At which biaxial strain in the (001) plane does the volume per atom of Al3Ni5 (Cmmm) reach 11.49 Å³, to within 0.02 Å³? Calculations with PET-OMat-S in UPET 0.3.1 are used to find out. Calculations can be run only at the following settings: -3, -2, -1 and 0 %.

At 0 %, the starting point, the result is 11.61 Å³.

The current value is too high. It is known that stretching a crystal usually gives it more volume, so the appropriate next step is -1 %, for which the value is 11.49 Å³.

The value lies inside the tolerance, so the search finishes with two runs.